This entry follows a search through 14 crystals of four elements for a minimum direct gap of 2.414 eV, within 0.100 eV. Each candidate is calculated in turn with B1WC, using VASP. For the structures, we relied on a prior relaxation with r2SCAN. For each candidate, the mean atomic mass is already available:

```
candidate	structure	mean atomic mass (u)
BeAu2SnS4	I-4	81.24
AlGa4In3P8	Pm	56.13
Li2BeSnS4	I-4	33.73
Al2InAsP2	Cm	50.94
Mg2ZnCdO4	P3m1	36.30
Al2InBiP2	Cm	73.29
Mg4ZnHgO6	P-3m1	38.27
Cu2HgSiTe4	Pmn2_1	108.27
AgCSN	R3m	41.49
Mg2ZnCdS4	P3m1	44.33
Ga2TeSeS	Cc	75.62
AlIn2AsP2	P3m1	65.58
Na2BeSnS4	I-4	37.74
Al2BAsP2	I-4m2	33.61
```

The choice is guided by earlier results for crystals of four elements, where the minimum direct gap is mostly smaller when the mean atomic mass is higher. The search begins with AgCSN, at 3.769 eV. That is too high, so next comes a crystal with a higher mean atomic mass: Al2InBiP2, at 73.29 u. It gives 1.223 eV. A linear estimate from the last two results points to a mean atomic mass of about 58.41 u. The closest remaining candidate is AlGa4In3P8, at 56.13 u, and it gives 1.701 eV. The result is below the target, so the next candidate should have a lower mean atomic mass. Mg2ZnCdS4, with 44.33 u, comes out at 2.987 eV. A straight line through the last two results puts the target at a mean atomic mass of about 49.59 u. Of the crystals left, Al2InAsP2 comes nearest (50.94 u) and gives 2.455 eV. That fits, so the search stops with this crystal.